### Finding a crystal with a given density among crystals that contain rubidium

Which of 13 crystals that contain rubidium has a density of 4.76 g/cm³, within 0.07 g/cm³? To answer this, the density was calculated for one candidate at a time with PBEsol in VASP 6.6.1.

Below, the candidates are listed together with their mean atomic mass, which is known beforehand.

| candidate | structure | mean atomic mass (u) |
|---|---|---|
| Rb3ZnCl5 | I4/mcm | 55.45 |
| RbO | P6_3/mmc | 50.73 |
| Cs3RbPb4Br12 | Im-3m | 113.59 |
| CsRbPdCl6 | F-43m | 59.72 |
| CsRbSnI6 | P4/nmm | 122.05 |
| Rb2Pd3S4 | Fddd | 68.72 |
| Rb2MgZnF6 | P4/mmm | 37.46 |
| RbScH8N4 | P4/n | 13.89 |
| RbInS2 | I-42d | 66.10 |
| RbTi2PC | P4mm | 44.84 |
| CsRbSn2I6 | P4/mmm | 121.72 |
| Cs2RbAsBr6 | Fm-3m | 90.56 |
| RbNaPtI6 | F-43m | 118.33 |

The choice of candidates was guided by earlier results for crystals that contain rubidium, in which those with a higher mean atomic mass mostly show a higher density.

First in line is Rb3ZnCl5, yielding 3.10 g/cm³.

Since the value falls short, a candidate with a higher mean atomic mass comes next. That is CsRbSnI6 (122.05 u), which gives 4.80 g/cm³.

Hence this crystal is the one being looked for, and no further candidates need to be examined.